Calculations with SevenNet-0 in SevenNet are used to find the thickness of a film with (010) faces at which CoNiSiGe (P2_1/m) has a mean nearest-neighbour distance of 2.283 Å, to within 0.001 Å. No settings other than 4.9, 6.5, 8.1 and 9.7 Å were considered in the runs.

The first calculation, at 8.1 Å, results in 2.278 Å. The value is too low. Since one run does not show which way to go, a second run is made at 4.9 Å, giving 2.269 Å. A step in the wrong direction was made, and the search therefore continues at 9.7 Å, on the other side, giving 2.283 Å. With this, the tolerance is satisfied. In total, three runs were made.